**Finding the share of Ti replaced by Zn that gives TiRu (CsCl type) a chosen lattice parameter a**

Question: at which share of Ti replaced by Zn does the lattice parameter a of TiRu (CsCl type) reach 3.0453 Å, within 0.0010 Å? Calculations with r2SCAN in VASP answer it. Runs are possible only at the following settings: 0, 6.25, 12.5 and 25 %.

At 0 % the first run gives 3.0699 Å. Since the first run sat at one end of the range and came out too high, only the settings on the opposite side are left. 12.5 % is next and gives 3.0589 Å. A linear estimate from the last two runs gives about 28.0 %. The next run uses the nearest setting, 25 %, and gives 3.0453 Å. The run at 25 % gives 3.0453 Å and meets the target. In all, three runs were needed.

All runs described above, in the order they were made:

| share replaced (%) | a (Å) |
|---|---|
| 0 | 3.0699 |
| 12.5 | 3.0589 |
| 25 | 3.0453 |